Among 11 films that contain carbon, we look for one with a work function of 3.65 eV within 0.04 eV. r2SCAN calculations in VASP 6.6.1 handle one candidate after the other.

The following table lists the mean nearest-neighbour distance for each candidate, taken from earlier calculations.

| candidate | crystal structure | film | mean nearest-neighbour distance (Å) |
|---|---|---|---|
| TaC(001) | rock salt | 11.1 Å | 2.183 |
| Nb2CrCN2(010) | Imm2 | 4.3 Å | 2.081 |
| Nb3CN2(001) | Immm | 9.4 Å | 2.124 |
| Hf4CN(010) | Cmmm | 15.1 Å | 2.225 |
| WMo2C3(010) | Cm | 8.7 Å | 2.126 |
| Si3C(110) | Imm2 | 16.1 Å | 1.895 |
| Hf2SiC(100) | Imm2 | 9.3 Å | 2.185 |
| Ta2CN(11-20) | P3m1 | 6.5 Å | 2.001 |
| Mo2SiC(100) | Pmn2_1 | 7.5 Å | 2.123 |
| WSiC2(11-20) | R3m | 9.3 Å | 1.896 |
| HfNb2MoC4(010) | C2/m | 4.7 Å | 2.127 |

Among films that contain carbon, a larger mean nearest-neighbour distance mostly goes with a smaller work function, according to earlier results. The search uses this to pick candidates.

We start with WSiC2(11-20), whose work function comes out as 4.56 eV.

The result exceeds the target. We pick Mo2SiC(100), with a larger mean nearest-neighbour distance of 2.123 Å, and obtain 4.43 eV.

Too high, so we choose Hf2SiC(100), whose mean nearest-neighbour distance is larger at 2.185 Å. Its result is 3.79 eV.

That is too high, so the next candidate has a larger mean nearest-neighbour distance: Hf4CN(010), at 2.225 Å. It gives 3.47 eV.

The results so far and the search rule suggest that the wanted crystal should have a mean nearest-neighbour distance between 2.185 Å and 2.225 Å. No untried candidate falls in this range, so the search stops here. Across four runs, the closest value is 3.79 eV, for Hf2SiC(100).